### Finding the share of Ga replaced by Al that gives Ga3InSbAs3 (Cm) the density we want

We want the share of Ga replaced by Al at which the density of Ga3InSbAs3 (Cm) reaches 4.94 g/cm³, within 0.07 g/cm³, and we find it with PBEsol calculations in GPAW 26.7.0. The settings we can actually compute are 0, 33.3, 66.7 and 100 %, and that is the full list.

Our first try is at 100 %, and it comes out at 4.39 g/cm³. Starting at an end of the range, we get a value that is too low. That leaves one direction to search in. 66.7 % comes next and gives 4.74 g/cm³. A straight line through our last two results says about 48 %. We pick 33.3 %, the setting nearest to it, and get 5.10 g/cm³. The results for the neighbouring settings 33.3 % and 66.7 % straddle 4.94 g/cm³, but neither comes within the tolerance. 33.3 % is the closer of the two and gives 5.10 g/cm³. Joining the two results with a straight line, we reach 4.94 g/cm³ at about 48 %.